Adjusting the pressure to obtain a given Fermi velocity in PdTe2 (CdI2 type)

I looked for the pressure at which the Fermi velocity of PdTe2 (CdI2 type) reaches 6.829 ×10⁵ m/s, within 0.020 ×10⁵ m/s, by calculating it with r2SCAN in the unnamed code. Only 0, 1, 2 and 3 GPa can be used as settings.

I started at 0 GPa, which gives 6.500 ×10⁵ m/s.
The value from the first run, taken at an end of the range, was too low. The settings left to try all lie on the same side of it. Of these, 2 GPa is next, with a result of 6.818 ×10⁵ m/s.
That is close enough to the target of 6.829 ×10⁵ m/s, and no further runs were needed.